The task is to find a crystal with a formation energy of -0.573 eV/atom, within 0.070 eV/atom. There are 12 crystals of space group C2/m to choose from. We calculate them one by one with PBE in VASP 6.6.1.

Earlier calculations give the mean nearest-neighbour distance of each candidate. The table below lists them.

| candidate | mean nearest-neighbour distance (Å) |
|---|---|
| Ta2Nb4N3 | 2.1594 |
| Ni3Pd2 | 2.5455 |
| CoIr | 2.5942 |
| VW2Ge6 | 2.6768 |
| Sr2TaInN4 | 2.2917 |
| FeCoW4B4 | 2.1047 |
| LaGdCu2O4 | 1.9631 |
| WMoSi4 | 2.6092 |
| Al5Ag | 2.8230 |
| Ba3CdFe2O6 | 2.1791 |
| MgBiSbSe4 | 2.7067 |
| ZrHfCo4Si4 | 2.3665 |

The mean nearest-neighbour distance helps us here. In earlier results for crystals of space group C2/m, crystals with a larger mean nearest-neighbour distance mostly also had a higher formation energy. First we calculate VW2Ge6. Its formation energy is -0.007 eV/atom. This is too high. So we pick a crystal with a smaller mean nearest-neighbour distance: Ni3Pd2, with 2.5455 Å. It gives 0.038 eV/atom. Against the rule of thumb, Ni3Pd2 takes us away from the target. The mean nearest-neighbour distance is not the only factor. The search continues. Since the value is too high, the next candidate is Sr2TaInN4, with a smaller mean nearest-neighbour distance of 2.2917 Å. Its result is -0.630 eV/atom. This crystal meets the target of -0.573 eV/atom. The search ends after three runs.